The task is to find the biaxial strain in the (001) plane at which ZnSe (zinc blende) has a volume per atom of 23.123 Å³, within 0.030 Å³. The calculations are carried out with RPBE+D3 in GPAW. Calculations can only be run at the following settings: -2, -1, 0, +1 and +2 %.

A first run at 0 % yields 22.812 Å³.

At this stage the value is too low. We know that stretching a crystal usually gives it more volume, so we move to +1 % and obtain 22.976 Å³.

From a straight line through the two most recent points, the target lies near +1.9 %. At +2 %, the nearest available setting, the result is 23.124 Å³.

That is within the tolerance, so the search finishes after three runs.